The question is simple to state: what share of Na replaced by Li gives NaRhO2 (R-3m) a lattice parameter c of 13.946 Å, to within 0.070 Å? Calculations with PBEsol in SIESTA 5.4.2 provide the answer. I can only run the calculation at the following settings: 0, 33.3, 66.7 and 100 %.

My first run is at 0 %. The result is 15.259 Å. My first run used a setting at the end of the range, and its value came out too high. Only settings on one side remain, so I try 33.3 % next, which gives 14.898 Å. The direction was right and the step too small. At 100 %, further on, the value is 13.936 Å. This result lies within the tolerance of the target value, so no further run is needed. An interpolation between the runs suggests that exactly 13.946 Å corresponds to about 99.3 %.

To close, I list the runs described above in the table below, kept in the order in which I ran them.

\begin{tabular}{lr}
\hline
share replaced (\%) & c (Å) \\
\hline
0 & 15.259 \\
33.3 & 14.898 \\
100 & 13.936 \\
\hline
\end{tabular}